**Searching crystals of space group Pmmm for a target static permittivity**

One at a time, 11 crystals of space group Pmmm are calculated with PBEsol in VASP until one shows a static permittivity of 9.09, within 1.00.

The band gap of each candidate is known from earlier calculations and is listed below.

| candidate | band gap (eV) |
|---|---|
| Si3SnO8 | 3.0 |
| ZrHf2SnO8 | 2.4 |
| HfSi2GeO8 | 1.8 |
| Al3InN4 | 2.6 |
| Mg2ZnO3 | 2.3 |
| HfSnO4 | 2.0 |
| ZrHfO4 | 3.5 |
| Mg3ZnF8 | 5.3 |
| RbMgHBr2 | 3.9 |
| Mg3ZnO4 | 2.9 |
| KMgHBr2 | 3.9 |

Among crystals of space group Pmmm, a larger band gap has mostly gone with a lower static permittivity in earlier results, and this guides the search. Calculated first, ZrHf2SnO8 gives 23.32. Too high a result calls for a larger band gap, and ZrHfO4, with 3.5 eV, gives 30.41. Here the rule of thumb fails: ZrHfO4 moved the result away from the target, and the band gap is clearly not all that counts. The search proceeds. With the result above the target, Mg3ZnF8 is chosen for its larger band gap of 5.3 eV. It gives 5.85. Too low a result calls for a smaller band gap, and RbMgHBr2, with 3.9 eV, gives 8.79. The crystal thus meets the target within the tolerance, and the search ended.